Among 13 crystals that contain lead, a crystal with a band gap of 3.61 eV, within 0.10 eV, is sought. The candidates are calculated individually with B3LYP in VASP 6.6.1. Prior to these calculations, all structures were relaxed using r2SCAN. The mean atomic mass of each candidate is already known and is listed below.

```
candidate           structure  mean atomic mass (u)
ZrTiPb2O6                P4mm                    65
Mg5PbTe2Se4                Cm                    75
ScPb2BiO6                Amm2                    76
Ni3Pb2S2                 R-3m                    94
SnPbO3       cubic perovskite                    75
HfPbO3       cubic perovskite                    87
HgPb5Te3S3               P3m1                   143
TiSnPb2O6                 R3m                    68
SrTi2PbO6              P4/mmm                    49
SrHf2PbO6              P4/mmm                    75
ScNbPb2O6                Amm2                    65
TiPbN2                 P4/nmm                    71
LaTiAlPbO6              F-43m                    52
```

Previous calculations on crystals that contain lead show that a smaller band gap is mostly found together with a higher mean atomic mass. The next candidate is chosen with this in mind.

HgPb5Te3S3 is calculated first. Its band gap is 1.07 eV.

Since the value falls short of the target, the next candidate has a lower mean atomic mass. This is Ni3Pb2S2 (94 u), which yields 0.00 eV.

Ni3Pb2S2 does not follow the expected trend: its result lies further from the target. This shows that mean atomic mass is not all that counts. The search continues. Since the value falls short of the target, the next candidate has a lower mean atomic mass. This is SrTi2PbO6 (49 u), which yields 3.58 eV.

This candidate satisfies the target within the tolerance, which completes the search after three runs.